Calculations with rigid-ion Morse in LAMMPS 22 Jul 2025 are used to find the share of Ge replaced by Si at which the lattice parameter b of GeSnO4 (Cmmm) comes to 6.583 Å, allowing a deviation of 0.002 Å. Calculations can be performed only at the following settings: 0, 25, 50, 75 and 100 %.

At 50 %, the starting point, the result is 6.552 Å. Being too low, this value calls for a second run, since the direction of change cannot be inferred from one result. At 75 % the value is 6.544 Å.

As the previous change moved the result away from the target, the search turns to the other side, to 0 %. The value there is 6.582 Å. The result is thus close enough to the target, and the search is complete after three runs.